Calculations with PBEsol in the unnamed code search 11 crystals that contain tantalum for a c-axis phonon-limited resistivity at 300 K of 17 μΩ cm, within 2 μΩ cm, one candidate at a time. Earlier calculations give the Drude plasma energy of each candidate, as the table below lists.

```
candidate,structure,Drude plasma energy (eV)
TaAlCoCu,P4mm,4.610
Ta2AlC,R3m,5.026
TiTaB2,P4/mmm,6.326
ZrTa2C3,P-3m1,6.300
Ta3W2,I4/mmm,7.357
Ta2Mo3,I4/mmm,7.241
TiTaAlRh,P4mm,3.563
Ta2W,I4/mmm,7.299
Ta3C2,R-3m,5.129
TaWSi2Ge2,P4/mmm,3.932
TaNbC,P3m1,3.000
```

Earlier results indicate that, within crystals that contain tantalum, the c-axis phonon-limited resistivity at 300 K is mostly lower where the Drude plasma energy is higher. This trend guides the selection. We begin with TaAlCoCu and obtain 36 μΩ cm. To bring the result down, the next candidate is ZrTa2C3, whose Drude plasma energy of 6.300 eV is higher. It gives 16 μΩ cm. This crystal fits the target of 17 μΩ cm, and the search concludes after two runs in total.